# Young's modulus across crystals that contain bismuth and the search for a target value

Among 9 crystals that contain bismuth, I looked for one with a Young's modulus of 62.5 GPa to within 4.0 GPa. The calculations were done with LDA in SIESTA 5.4.2, one candidate at a time.

From earlier calculations, the formation energy of each candidate is already known. Here they are:

| candidate | structure | formation energy (eV/atom) |
|---|---|---|
| Zn2BiBr | R3m | -0.0318 |
| NaBiO3 | R3c | -1.4286 |
| GaInBiAs | R3m | -0.0884 |
| Ba2BiAsO6 | Fm-3m | -2.3179 |
| InCdBiTe | R3m | -0.0827 |
| TiBiO3 | cubic perovskite | -2.4218 |
| Y3BiCl12 | Im-3m | -2.1265 |
| In2BiSb | P-4m2 | -0.0214 |
| AlGaBiP | Pmm2 | -0.1065 |

Among crystals that contain bismuth, a higher formation energy has mostly gone with a lower Young's modulus in earlier results. That helped decide which candidate to try. Starting with AlGaBiP, the result was 79.7 GPa. The result lies above the target. The next candidate was In2BiSb, with a higher formation energy of -0.0214 eV/atom, and it gave 47.2 GPa. That is too low, so the next candidate has a lower formation energy: GaInBiAs, with -0.0884 eV/atom. It gave 62.2 GPa. That matches the target of 62.5 GPa within the tolerance, so this is the crystal I was looking for. It took three runs to find it.